HfSnSe4 (P-3m1): reaching a target lattice parameter a by varying the pressure

Question: at which pressure does the lattice parameter a of HfSnSe4 (P-3m1) reach 3.7298 Å, within 0.0050 Å? Calculations with LDA in VASP 6.6.1 answer it. Runs are available only at 0, 1.5, 3 and 6 GPa.

First run: 3 GPa, giving 3.6847 Å. So far the value is too low. The search moves to 1.5 GPa because pressure usually shortens the lattice parameters. Result: 3.7080 Å.

The last two runs, joined by a straight line, point to about 0.1 GPa. The closest available setting is 0 GPa, which gives 3.7329 Å. This meets the target of 3.7298 Å. No further runs.

The table below gives every run described above, in order.

| pressure (GPa) | a (Å) |
|---|---|
| 3 | 3.6847 |
| 1.5 | 3.7080 |
| 0 | 3.7329 |